Finding the biaxial strain in the (001) plane that gives NbPb2SbO6 (Amm2) its wanted band gap

At which biaxial strain in the (001) plane does the band gap of NbPb2SbO6 (Amm2) reach 1.732 eV, within 0.005 eV? Calculations with PBEsol in GPAW answer this. The available runs use 0, +0.8, +1.6 and +2.4 %, and nothing lies in between.

A first run at 0 % returns 1.839 eV. The search starts at the end of the available range, but the value there is too high. As a result, every remaining candidate lies on one side, and +0.8 % comes next. It yields 1.799 eV. A straight line through the last two runs reaches the target at about +2.14 %. The nearest available setting is +2.4 %, and it gives 1.735 eV. The search ends here, since the result matches 1.732 eV within the tolerance.